We seek, among 9 crystals of the Cu3Au type, a crystal whose shear modulus equals 89.2 GPa to within 3.0 GPa. Each candidate is computed in turn with rev-vdW-DF2 in CP2K.

Previously calculated values of the formation energy for all candidates are collected in the table that follows.

| candidate | formation energy (eV/atom) |
|---|---|
| LaPb3 | −0.4368 |
| Ag3Au | −0.0493 |
| LaSn3 | −0.5485 |
| TaPd3 | −0.3376 |
| InIr3 | 0.2121 |
| Al3Rh | −0.4224 |
| AgPt3 | 0.0450 |
| Ag3Pt | 0.0232 |
| GaIr3 | 0.0233 |

Earlier results for crystals of the Cu3Au type indicate that those with a higher formation energy mostly have a higher shear modulus, which is used to guide the search.

Starting with TaPd3 yields 56.8 GPa. Since the value is too low, Ag3Pt is tried next, having a higher formation energy of 0.0232 eV/atom. It yields 37.9 GPa. The result for Ag3Pt moved away from the target, against the rule of thumb, so formation energy is not the only factor. The search continues. Next is InIr3, whose formation energy of 0.2121 eV/atom is higher. Its result is 88.9 GPa. This identifies the crystal sought, which concludes the search.